## Finding the thickness of a film with (010) faces that gives Al4SbAs3 (Cm) a chosen ionisation energy

We want to find the thickness of a film with (010) faces at which Al4SbAs3 (Cm) has an ionisation energy of 5.305 eV, with a tolerance of 0.007 eV. To do this, we run PBE calculations in CP2K at several settings. Runs were not possible at arbitrary settings. We could use 4.1, 6.2, 8.3 and 10.4 Å and no others.

We begin at 10.4 Å and obtain 5.237 eV. With the starting setting at one extreme and its result too low, the remaining options all lay in one direction. Following that direction, 8.3 Å was run next and gave 5.289 eV.

Since the last step helped but did not reach the target, we take 6.2 Å, further along, and get 5.306 eV. This meets the target within the tolerance, and the search stops here. All together, three runs were made.